Calculations with AM05, performed in SIESTA 5.4.2, are used to find the share of Se replaced by S at which MgCd4HgSe6 (Cm) has a lattice parameter b of 4.32 Å, allowing a deviation of 0.01 Å. Calculations are available only at the settings 0, 33.3, 50, 83.3 and 100 %.

The search begins at 83.3 %, where the result is 4.19 Å.
Since the result is too low and its dependence on the setting is not yet known, a second calculation is made at 33.3 %, giving 4.28 Å.
From the last two runs, a linear estimate puts the target at roughly 11 %. At 0 %, the nearest setting available, the result is 4.34 Å.
No available setting meets the tolerance. The settings 0 % and 33.3 % are neighbours, and the target of 4.32 Å lies between their results, but neither result is close enough. The closer of the two is 0 %, with 4.34 Å. A straight line between the two results reaches the target at about 11 %.